At which strain along [010] under uniaxial stress does the volume per atom of TaNb2Al7Ni2 (Cm) reach 15.58 Å³, within 0.03 Å³? We answer this with calculations using BEEF-vdW in VASP 6.6.1. Runs are available at -3, -1.5, 0, +1.5 and +3 % and at no other settings.

Starting at 0 %, the calculation returns 15.31 Å³. The value so far is too low. We know that stretching a crystal usually gives it more volume, so the next setting to try is +1.5 %. It gives 15.44 Å³. The straight line through our last two points crosses the target near +3.1 %. Running at +3 %, the closest setting, gives 15.57 Å³. This lies within the tolerance, so we are done.

The table below lists every run described above, in the order in which it was made.

```
strain (%),volume per atom (Å³)
0,15.31
1.5,15.44
3,15.57
```